For SiS2 (CdI2 type), the share of S replaced by Se giving a lattice parameter c of 6.013 Å, to within 0.020 Å, was sought through a series of calculations with r2SCAN+D4 in VASP 6.6.1. The available settings were limited to 0, 25, 50, 87.5 and 100 %, and no runs were made at other values.

A first calculation at 100 % yielded 6.210 Å. The value from the first run was too high, and that run had already used a setting at the limit of the range. This left settings on one side only. The run with 50 % gave 6.097 Å. The result had moved toward the target without reaching it, so 25 %, further in the same direction, was tried next and gave 6.011 Å. The result lay within the tolerance around the target of 6.013 Å, so no further run was made. An interpolation between the runs gave about 25.6 % as the setting for exactly 6.013 Å.

The runs described above are listed below in the order in which they were made.

```
share replaced (%)  c (Å)
100                 6.210
50                  6.097
25                  6.011
```